Determination of the strain along [11-20] under uniaxial stress at which Os (hcp) attains a prescribed volume per atom

It is asked at which strain along [11-20] under uniaxial stress the volume per atom of Os (hcp) reaches 13.90 Å³, within 0.02 Å³. The question is answered by calculations with PBEsol in CP2K. The settings open to calculation are restricted to -2, -1, 0, +1 and +2 %.

A first calculation is made at +2 %, giving 14.05 Å³.

The value obtained so far is too high. Since stretching a crystal usually gives it more volume, the next run is made at +1 %, which gives 13.98 Å³.

If the last two runs are joined by a straight line, the target is reached at about −0.1 %. The nearest setting that can be used is 0 %, where the value is 13.90 Å³.

This is within the tolerance, and the search ends.